The question here is at which biaxial strain in the (010) plane the volume per atom of MgGeN2 (P2_1/c) reaches 13.041 Å³, within 0.030 Å³. Calculations with RPBE in VASP are used to answer it. Within this work, runs are possible at -2, -1, 0, +1 and +2 % and at no other settings.

With 0 % as the first setting, the result is 13.160 Å³.

It is known that stretching a crystal usually gives it more volume. With the present value too high, the next run therefore uses -2 %, which yields 12.891 Å³.

Linear estimation from the last two runs gives about -0.9 %. Of the available settings, -1 % lies nearest, and it yields 13.024 Å³.

This is within the tolerance, so the search ends here.

All of the runs described so far are summarised below, in the sequence in which they were performed.

| strain (%) | volume per atom (Å³) |
|---|---|
| 0 | 13.160 |
| -2 | 12.891 |
| -1 | 13.024 |